Let us find the pressure at which NiRuGe2 (Pmn2_1) reaches a lattice parameter a of 3.062 Å, to within 0.005 Å. We try settings one at a time, calculating each with VASP 6.6.1 at the r2SCAN level. The available settings are limited to 0, 5, 10 and 15 GPa.

At 10 GPa, the first calculation gives 3.091 Å. With the result too high, we use a piece of physics: pressure usually shortens the lattice parameters. That puts the next setting at 15 GPa, and the calculation gives 3.059 Å. That is within the tolerance of the target, so no further runs are needed. To hit 3.062 Å exactly, interpolation between the runs suggests a setting of about 14.53 GPa.